At which pressure does the mean nearest-neighbour distance of Li (bcc) come to 2.77 Å? The answer is found by calculations with PBE in SIESTA. A deviation of up to 0.01 Å is accepted. Only the settings 0, 1, 2 and 4 GPa are available for runs.

The search starts at 0 GPa. The result is 2.95 Å. The value so far is too high. Since pressure usually brings the atoms closer together, the next setting is taken from the side this points to. That setting is 1 GPa. It gives 2.89 Å. The value approached the target but did not reach it. The setting is moved further, to 2 GPa. There the value is 2.84 Å. A linear estimate from the last two runs puts the target near 3.4 GPa. The closest setting that can be used is 4 GPa. It gives 2.77 Å. This value lies within the tolerance. The search is complete after four runs.